For TiGa3 (Cu3Au type), runs with LDA in SIESTA search for the thickness of a film with (111) faces that brings the density of states near the Fermi level to 0.910 states/eV per atom, within 0.030 states/eV per atom. Before the calculations, each structure was relaxed with r2SCAN. Sampling is restricted to 4.5, 6.8, 9.1 and 11.4 Å, with nothing in between.

At 6.8 Å, the first run gives 0.572 states/eV per atom. That is too low, and one run does not show which way to go, so a second run follows at 11.4 Å. It gives 0.334 states/eV per atom. That step went the wrong way, so 4.5 Å, on the other side, is next. It gives 0.925 states/eV per atom. The target of 0.910 states/eV per atom is met within the tolerance, and the search is complete after three runs.